The question is at what biaxial strain in the (10-10) plane the mean nearest-neighbour distance of GaInN2 (P3m1) equals 2.0404 Å, give or take 0.0010 Å. Each run is an optB88-vdW calculation in CP2K 2026.2. The available settings are -1, 0, +1 and +2 %, and no others.

Run one is at -1 % and yields 2.0164 Å. We are too low at the moment. Since stretching a crystal usually moves its atoms apart, 0 % is the sensible next step. It comes out at 2.0257 Å. A linear estimate from the last two points puts the target near +1.6 %. We run the closest available setting, +2 %, and get 2.0405 Å. That is within the tolerance, so the search stops here.